## Matching a prescribed minimum direct gap within a set of crystals of space group R-3m

To find which of 12 crystals of space group R-3m reaches a minimum direct gap of 1.80 eV within 0.10 eV, the candidates are calculated one by one with SCAN in VASP 6.6.1. Before these calculations, all structures were relaxed with PBE. For all candidates, the known mean atomic mass is given in the following table.

```
candidate   mean atomic mass (u)
Pb4SeS3                      125
ZrSiO4                        31
Mg6ZnO7                       23
K4PdPtF12                     38
KSbO2                         48
Na4PdPtF12                    35
ScGaN2                        36
MgAl2N2                       21
KBiO2                         70
PbSnS2                        98
Li4PdPtF12                    31
Sc5Al2N7                      27
```

As earlier results for crystals of space group R-3m show, those with a higher mean atomic mass tend to have a smaller minimum direct gap, which serves as a guide in choosing candidates.

First, ScGaN2 is calculated, giving a minimum direct gap of 3.16 eV.

Too high a result points to a higher mean atomic mass, and KBiO2, at 70 u, is calculated next, yielding 1.87 eV.

The tolerance is satisfied, which identifies this crystal as the one the search was looking for.